### Matching a wanted maximum zone-centre phonon frequency without LO shift within crystals that contain selenium

Which of 12 crystals that contain selenium has a maximum zone-centre phonon frequency without LO shift of 164.9 cm⁻¹, within 10.0 cm⁻¹? The maximum zone-centre phonon frequency without LO shift is computed one candidate at a time with PET-OMAD-S in UPET. Known mean atomic mass of each candidate:

```
candidate    structure  mean atomic mass (u)
Bi3SbTe5Se          Cm                 146.6
LaGaSe3           Imma                  89.1
CdSn2Se2S         P3m1                  90.0
ReSeO6          P6/mmm                  45.1
BeCd4Te3Se2       Imm2                  99.9
NaInSe2         I4/mcm                  73.9
Zn2CdSe3         I-4m2                  80.0
Ge2SnSe2S         P3m1                  75.7
CdCu2SiSe4         I-4                  72.9
V2Se5           I4/mmm                  71.0
Zn2HgSe2S        I-4m2                  86.9
Cd8TeSe7          C2/m                  98.7
```

For crystals that contain selenium, previous calculations show mean atomic mass and maximum zone-centre phonon frequency without LO shift mostly moving in opposite directions: a higher mean atomic mass, a lower maximum zone-centre phonon frequency without LO shift. The choice follows from that.

First candidate Ge2SnSe2S, result 224.6 cm⁻¹. Since the value is too high, the next candidate is Zn2CdSe3, whose mean atomic mass is higher (80.0 u). Result: 214.7 cm⁻¹. Too high. A higher mean atomic mass should help, so Zn2HgSe2S (86.9 u) comes next and yields 277.6 cm⁻¹. That went against the rule of thumb: Zn2HgSe2S is further from the target, so more than the mean atomic mass matters. Since the value is too high, the next candidate is Cd8TeSe7, whose mean atomic mass is higher (98.7 u). Result: 158.4 cm⁻¹. That is the one, so no further candidates need to be checked.